Which of 9 films that contain sulfur has a surface energy of 0.73 J/m², within 0.01 J/m²? To find out, I calculated the surface energy with Stillinger-Weber in LAMMPS 22 Jul 2025 for one candidate after another. The table below lists the mean nearest-neighbour distance of each candidate, taken from earlier calculations.

| candidate | crystal structure | film | mean nearest-neighbour distance (Å) |
|---|---|---|---|
| Cd6TeSe2S3(10-10) | P31m | 6.5 Å | 2.563 |
| Zn2CdSe2S(010) | Cm | 8.1 Å | 2.424 |
| ZnHgSeS(11-20) | P3m1 | 8.3 Å | 2.429 |
| Zn4CdTe4S(100) | Imm2 | 8.7 Å | 2.548 |
| Hg4TeSeS2(010) | Cm | 10.8 Å | 2.582 |
| Zn4CdS5(11-20) | R3m | 7.7 Å | 2.353 |
| ZnCd2SeS2(010) | Imm2 | 12.2 Å | 2.438 |
| Cd3TeSeS(010) | Cm | 8.7 Å | 2.596 |
| Cd4HgSe4S(11-20) | R3m | 8.6 Å | 2.592 |

The choice of candidates follows earlier results for films that contain sulfur: there, those whose mean nearest-neighbour distance is larger mostly have a surface energy that is lower.

The first candidate was Cd6TeSe2S3(10-10). Its surface energy came out as 0.80 J/m².

Too high. I picked Cd3TeSeS(010) next, with a larger mean nearest-neighbour distance of 2.596 Å, and obtained 0.72 J/m².

That matches the target of 0.73 J/m² within the tolerance, which makes this crystal the one sought. The search took two runs.